Tuning the lattice parameter c of SiSn (wurtzite) by pressure

Which pressure brings the lattice parameter c of SiSn (wurtzite) to 6.76 Å, within 0.01 Å? LDA calculations in CP2K are made at several settings to find out. The available settings are limited to 0, 1, 2 and 4 GPa.

The run at 0 GPa comes first and gives 6.88 Å.

So far the value was too high. The next setting, 2 GPa, lies on the side indicated by the fact that pressure usually shortens the lattice parameters. Its result was 6.81 Å.

A linear estimate from the last two results puts the target near 3.4 GPa. The closest setting is 4 GPa, which gives 6.76 Å.

This is within the tolerance. The search ends after three runs.